### The maximum zone-centre phonon frequency without LO shift of crystals of space group P4mm that contain oxygen: a targeted search

The question addressed here is which of 11 crystals of space group P4mm that contain oxygen reaches a maximum zone-centre phonon frequency without LO shift of 774.67 cm⁻¹, allowing a deviation of 20.00 cm⁻¹. Candidates were calculated singly with SevenNet-l3i5 in SevenNet.

The mean nearest-neighbour distance of each candidate is known from earlier calculations and is listed in the table below.

\begin{tabular}{lr}
\hline
candidate & mean nearest-neighbour distance (Å) \\
\hline
CaTaNO2 & 2.05 \\
TaNb2SbO10 & 1.92 \\
SrTi2SnO6 & 1.99 \\
AuSbO2 & 2.19 \\
CuBiO2 & 2.12 \\
TaNb2PO10 & 1.80 \\
HfTiRu2O8 & 2.12 \\
Sr2HfTiO6 & 2.10 \\
SrTaNO2 & 2.12 \\
TaNb2AsO10 & 1.86 \\
ZrTiSn2O6 & 2.01 \\
\hline
\end{tabular}

The selection is guided by earlier results for crystals of space group P4mm that contain oxygen: in these, a larger mean nearest-neighbour distance mostly goes with a lower maximum zone-centre phonon frequency without LO shift.

A first calculation on SrTi2SnO6 yields 837.76 cm⁻¹. The value lies above the target. ZrTiSn2O6, whose mean nearest-neighbour distance is larger at 2.01 Å, is therefore calculated next and gives 780.35 cm⁻¹. The result falls within the tolerance, so this crystal is the one that was looked for, and the search ends after two runs.